# Finding the biaxial strain in the (0001) plane at which MgZn2O3 (P-3m1) reaches a target band gap

Using ABINIT 10.8.3 with G0W0@PBE, we search for the biaxial strain in the (0001) plane that gives MgZn2O3 (P-3m1) a band gap of 3.284 eV, accepting any result within 0.020 eV of this value. Before these calculations, the crystal structures had been relaxed with PBEsol. Within the present set of calculations, the setting can take only the values 0, +1.5, +3 and +4.5 %, and values in between are not accessible.

Starting at 0 %, we obtain 3.406 eV. With the first run placed at the outermost setting and its result above the target, every remaining candidate lies on one side. The next step is +1.5 %, and it gives 3.284 eV. The result therefore agrees with the target of 3.284 eV within the tolerance, and no further runs are needed.